**Matching a target minimum direct gap within crystals that contain lanthanum**

The target is a minimum direct gap of 0.88 eV, within 0.06 eV, among 10 crystals that contain lanthanum. We evaluate the candidates singly with PBE+D3(BJ) in GPAW. The following table collects the formation energy of the candidates, taken from earlier calculations.

```json
[
  {"candidate": "LaNbBr2N2", "structure": "Pmm2", "formation energy (eV/atom)": -1.36},
  {"candidate": "LaBiS2O", "structure": "P4/nmm", "formation energy (eV/atom)": -1.87},
  {"candidate": "LaVAs2Cl2", "structure": "Pm", "formation energy (eV/atom)": -0.87},
  {"candidate": "LaGaTe3", "structure": "P3m1", "formation energy (eV/atom)": -0.80},
  {"candidate": "LaAlO3", "structure": "R3m", "formation energy (eV/atom)": -2.40},
  {"candidate": "LaLuO3", "structure": "P3m1", "formation energy (eV/atom)": -3.45},
  {"candidate": "LaTaCl8", "structure": "P2", "formation energy (eV/atom)": -1.81},
  {"candidate": "LaInTe3", "structure": "P3m1", "formation energy (eV/atom)": -0.82},
  {"candidate": "LaAlTe3", "structure": "P3m1", "formation energy (eV/atom)": -0.83},
  {"candidate": "La2HSe2I", "structure": "Pmm2", "formation energy (eV/atom)": -1.66}
]
```

Earlier work on crystals that contain lanthanum shows the minimum direct gap mostly falling as the formation energy rises, so candidates with a higher formation energy are expected to have a smaller minimum direct gap. The first candidate is La2HSe2I, and its minimum direct gap comes out as 0.55 eV. Since the value lies below the target, we choose a lower formation energy and calculate LaBiS2O (-1.87 eV/atom), which gives 0.85 eV. This crystal is the one the search looks for, so it ends here.